The aim of this search is to find which of 13 crystals of three elements has a mean nearest-neighbour distance of 2.530 Å, within 0.020 Å. The mean nearest-neighbour distance is calculated for one candidate at a time with MACE-MPA-0 in MACE.

Each candidate's mean atomic mass, known beforehand, is given in the following table.

| candidate | mean atomic mass (u) |
|---|---|
| ZrHfN2 (C2/m) | 74.4 |
| ScCuS2 (I-42d) | 43.2 |
| Si6GeSn (Pm) | 45.0 |
| TaAl2Co3 (Pmma) | 68.6 |
| Ni2Pd2Rh3 (R3m) | 91.3 |
| TaNb5N6 (P-6m2) | 60.8 |
| CoNiCu2 (P2/c) | 61.2 |
| LuYO3 (Pnma) | 62.4 |
| Zr2InNi2 (P4/mbm) | 82.9 |
| In4Ni3Sn (P4mm) | 94.3 |
| Si3CO8 (Cmmm) | 18.7 |
| LaNi2Sn2 (I4/mmm) | 98.7 |
| MgPb7S8 (P2/m) | 108.2 |

The choice among the candidates draws on earlier results for crystals of three elements, in which those with a higher mean atomic mass mostly also have a larger mean nearest-neighbour distance.

The search started from CoNiCu2, for which the calculated mean nearest-neighbour distance is 2.476 Å. Since the value falls short of the target, the next candidate was chosen with a higher mean atomic mass. This is TaAl2Co3, at 68.6 u, and the result was 2.535 Å. The result matches the target of 2.530 Å, so this is the crystal that was looked for.